Using r2SCAN in the unnamed code, we calculate the minimum direct gap of 12 crystals of space group P1 one by one until a value of 2.38 eV, within 0.20 eV, turns up.

Earlier calculations give the following values of mean nearest-neighbour distance for the candidates:

```
candidate,mean nearest-neighbour distance (Å)
PtSi3P2,2.29
Zn2HgSe3,2.47
Si3CO8,1.51
ZnGa2CdCu2S6,2.30
Be4Se3S5,2.14
Al2GaInSbAs3,2.50
Zn4SiGe3N8,1.85
YAl6InO12,1.82
ScInSiGeO7,1.75
Na2H6SeSO10,1.34
ZnCu2GeTe2Se2,2.45
GaInSiGeO7,1.74
```

Earlier results for crystals of space group P1 show that those with a larger mean nearest-neighbour distance mostly have a smaller minimum direct gap. We use this to guide the choice.

We start with Al2GaInSbAs3. Its minimum direct gap comes out as 0.81 eV.

Because the result is too low, Be4Se3S5 is calculated next. Its mean nearest-neighbour distance of 2.14 Å is smaller, and it yields 1.11 eV.

The result is below the target, which points to a crystal with a smaller mean nearest-neighbour distance. For Zn4SiGe3N8, with a mean nearest-neighbour distance of 1.85 Å, the value obtained is 2.44 eV.

This crystal meets the target, and the search ends after three runs.